**Which thickness of a film with (010) faces gives AlInAsP (Pm) the minimum direct gap I want**

This page records a search for the thickness of a film with (010) faces that brings the minimum direct gap of AlInAsP (Pm) to 1.290 eV (tolerance 0.020 eV), using PBE in GPAW. All structures come from an earlier relaxation with PBEsol. Runs are possible at 6.1, 10.2, 14.3 and 18.4 Å and at no other settings.

I started at 6.1 Å, which gives 0.529 eV.

The next run uses 14.3 Å and gives 1.326 eV. I chose it because the first run, made at the extreme setting, gave a result that was too low, so only settings on one side were left.

The results at 6.1 Å and 14.3 Å fall on either side of the target. A run at 10.2 Å gives 1.285 eV.

That is within the tolerance, so the search ends here.